## Mg2Ge (antifluorite): finding the thickness of a film with (111) faces that gives a wanted band gap

We looked for the thickness of a film with (111) faces at which the band gap of Mg2Ge (antifluorite) comes to 1.02 eV, allowing a tolerance of 0.01 eV. Each run used r2SCAN in VASP. Calculations are available only at the following settings: 3.7, 7.3, 11 and 14.7 Å.

At 11 Å, the starting point, the result is 0.82 eV. The value is below the target. With only one point the direction is not yet known, so we tried 3.7 Å next and got 1.05 eV.

Because the target lies between what 3.7 Å and 11 Å gave, we chose 7.3 Å, which sits between the two, and got 1.02 eV. The search is finished: the result lies within the tolerance, reached in three runs.